### Finding the biaxial strain in the (001) plane at which Hg8Te7Se (Pmm2) reaches a target strain normal to the plane

The question here is at which biaxial strain in the (001) plane the strain normal to the plane of Hg8Te7Se (Pmm2) reaches 1.75 %, within 0.30 %. Calculations with r2SCAN in VASP 6.6.1 are used to answer it. Within this work, runs are possible at -2.4, -1.2, +1.2 and +2.4 % and at no other settings.

With +1.2 % as the first setting, the result is -1.79 %. It is known that a crystal that is stretched in a plane usually gets thinner across it. With the present value too low, the next run therefore uses -2.4 %, which yields 3.34 %. A straight line through the last two runs reaches the target at about -1.3 %. The nearest available setting is -1.2 %, and it gives 1.69 %. The tolerance is satisfied at this point, which concludes the search.